## Screening crystals that contain indium by maximum zone-centre phonon frequency without LO shift

This search goes through 11 crystals that contain indium one at a time, calculating the maximum zone-centre phonon frequency without LO shift with revPBE+D3(BJ) in CP2K 2026.2, until one reaches 212.8 cm⁻¹ within 10.0 cm⁻¹. For each candidate, the mean nearest-neighbour distance from earlier calculations is as follows:

| candidate | structure | mean nearest-neighbour distance (Å) |
|---|---|---|
| AlInAsP | P3m1 | 2.46 |
| GaIn2Cu3Se6 | P-4m2 | 2.44 |
| Al2InP2N | P3m1 | 2.23 |
| InSb | wurtzite | 2.83 |
| In2O | Pn-3m | 2.20 |
| AlGaIn2O6 | P-6m2 | 1.97 |
| InTe | P6_3/mmc | 2.82 |
| InSe | P6_3/mmc | 2.66 |
| Al3In2As3P2 | Imm2 | 2.44 |
| In2S3 | R-3c | 2.55 |
| InAg3 | Cu3Au type | 2.92 |

For crystals that contain indium, earlier results show that a larger mean nearest-neighbour distance mostly goes with a lower maximum zone-centre phonon frequency without LO shift. The choice of candidate follows this.

1. The search starts with InAg3, giving 177.5 cm⁻¹.
2. Below the target, hence a smaller mean nearest-neighbour distance: InSb, with 2.83 Å, gives 182.9 cm⁻¹.
3. A linear estimate from the last two points suggests a mean nearest-neighbour distance near 2.33 Å. The closest remaining candidate is Al2InP2N, at 2.23 Å, giving 531.9 cm⁻¹.
4. The last two results, taken on a straight line, point to a mean nearest-neighbour distance near 2.78 Å. Next is InTe, closest at 2.82 Å. It gives 212.4 cm⁻¹.

So this is the one, and the search is complete after four runs.